To find the share of Se replaced by P that gives PtSe2 (CdI2 type) a lattice parameter a of 3.774 Å (within 0.001 Å), I ran VASP with rev-vdW-DF2 at several settings. We can only run it at 0, 5.56, 8.33 and 16.67 %.

I began with a run at 16.67 %. It came out at 3.761 Å. My first run was at an end of the range. The value came out too low. That leaves settings on one side only, so I moved to 5.56 %. It gives 3.777 Å. A straight line through the last two runs reaches the target at about 7.6 %. The nearest available setting is 8.33 %. It gave 3.775 Å. This lies within the tolerance of the target. The search took three runs.